A band gap of 1.663 eV, within 0.080 eV, is to be found among 9 crystals that contain potassium. Calculations with PBEsol in GPAW are carried out for one candidate at a time. The structures used here had previously been relaxed with PBE. The table below lists the known mean atomic mass of each candidate.

| candidate | structure | mean atomic mass (u) |
|---|---|---|
| K2TaNbO6 | Fm-3m | 44.80 |
| KNaGeAs2 | Ima2 | 56.91 |
| KLaTi2O6 | Pmm2 | 36.97 |
| KMnF3 | cubic perovskite | 30.21 |
| KNaPbPN | Pmm2 | 62.85 |
| CsK3Cd4Sb4 | P2/m | 98.91 |
| KNaPb7 | P3m1 | 168.05 |
| K2TiHgTe4 | I-42m | 104.63 |
| KNaPbN2 | P-4m2 | 59.46 |

In earlier results for crystals that contain potassium, the band gap mostly falls as the mean atomic mass rises, a higher mean atomic mass going with a smaller band gap. This trend guides the selection. As the first candidate, KNaGeAs2 is taken. Its band gap comes out as 0.643 eV. A crystal with a lower mean atomic mass is needed because the last value is too low. The choice falls on KMnF3 (mean atomic mass 30.21 u), which gives 2.198 eV. From a straight line through the two most recent results, a mean atomic mass of about 39.40 u is expected to meet the target. The next candidate is KLaTi2O6, whose mean atomic mass of 36.97 u comes closest, and the result is 2.116 eV. A crystal with a higher mean atomic mass is needed because the last value is too high. The choice falls on K2TaNbO6 (mean atomic mass 44.80 u), which gives 1.705 eV. This crystal is therefore the one that was sought, and the search ends.